Finding the share of S replaced by Se that gives Cd2HgS3 (P3m1) a chosen lattice parameter c

This section looks for the share of S replaced by Se at which Cd2HgS3 (P3m1) has a lattice parameter c of 21.050 Å. A deviation of 0.030 Å is allowed. The calculations use PBEsol in GPAW 26.7.0. Results can be computed for 0, 16.7, 66.7, 83.3 and 100 %, but not for any other setting.

At 0 %, the first run gives 20.227 Å. The first result, taken at the outermost setting, was under the target. The search can only move one way from there, so 66.7 % followed, giving 20.856 Å.

I drew a straight line through the last two results. It meets the target at about 87 %. The nearest setting is 83.3 %, which gives 20.990 Å. The last step went the right way but not far enough. The next run is therefore at 100 %, further on. It gives 21.122 Å. Between 83.3 % and 100 % there is no further setting. The target of 21.050 Å lies between their two results. Still, both are outside the tolerance. Of the two, 83.3 % comes closest with 20.990 Å. A linear estimate gives about 91 % for the target.

The runs described so far are listed below. The first run is at the top.

\begin{tabular}{lr}
\hline
share replaced (\%) & c (Å) \\
\hline
0 & 20.227 \\
66.7 & 20.856 \\
83.3 & 20.990 \\
100 & 21.122 \\
\hline
\end{tabular}